## Locating the biaxial strain in the (0001) plane at which W2Mo5N7 (P-6m2) attains a given volume per atom

Using PBE in VASP, we determined the biaxial strain in the (0001) plane required for the volume per atom of W2Mo5N7 (P-6m2) to equal 10.062 Å³ within 0.020 Å³. Runs are available at -2.25, -1.5, -0.75 and 0 % and at no other settings.

The first run was performed at −2.25 % and gave 9.952 Å³.

The value obtained so far was too low. Since stretching a crystal usually gives it more volume, the next run used −1.5 %, which gave 10.056 Å³.

With this value inside the tolerance, the search was concluded.